**Looking among crystals that contain gallium for a given effective hole mass**

The question is which of 15 crystals that contain gallium has an effective hole mass of 0.54 mₑ, within 0.05 mₑ. We calculate the effective hole mass one candidate at a time, with r2SCAN in VASP.

Earlier calculations give the minimum direct gap of each candidate, as listed below.

| candidate | structure | minimum direct gap (eV) |
|---|---|---|
| Al4Ga2As3P3 | Pm | 1.73 |
| YGaO3 | P6_3/mmc | 3.53 |
| Lu2Sc2Ga2InN7 | Imm2 | 1.51 |
| Ga2BiSe4 | P4/nnc | 2.41 |
| Ga2BP3 | P3m1 | 1.17 |
| YSc8Ga2InN12 | C2/m | 0.92 |
| Al2GaInSb2P2 | Cm | 0.34 |
| Al3Ga2Sb4P | R3m | 0.37 |
| GaAsO3 | R3m | 4.10 |
| AlGaIn8As10 | Cm | 0.31 |
| LiGaC | half-Heusler | 2.16 |
| Ga5InN6 | R3 | 1.75 |
| Ga2CuAsS2 | I-4m2 | 0.40 |
| AlGa3O6 | R3 | 4.32 |
| Al2Ga3Sb4As | Imm2 | 0.65 |

Earlier results for crystals that contain gallium show that those with a larger minimum direct gap mostly have a larger effective hole mass, and this guides the choice.

We start with Al2GaInSb2P2, which gives 0.24 mₑ. That is too low, so we turn to a crystal with a larger minimum direct gap: Ga2BP3, whose minimum direct gap is 1.17 eV. It gives 0.25 mₑ. The value falls short, so we go to LiGaC, whose minimum direct gap of 2.16 eV is larger. We obtain 0.28 mₑ. Since the value is too low, we pick a candidate with a larger minimum direct gap. That is Ga2BiSe4, at 2.41 eV, which yields 0.82 mₑ. Here the search comes to an end, and without a result. What the computations and the guiding rule tell us is that the minimum direct gap of the wanted crystal lies between 2.16 eV and 2.41 eV. None of the candidates still untried sits in that range. For reference, the closest we got was 0.28 mₑ, for LiGaC, across four runs in total.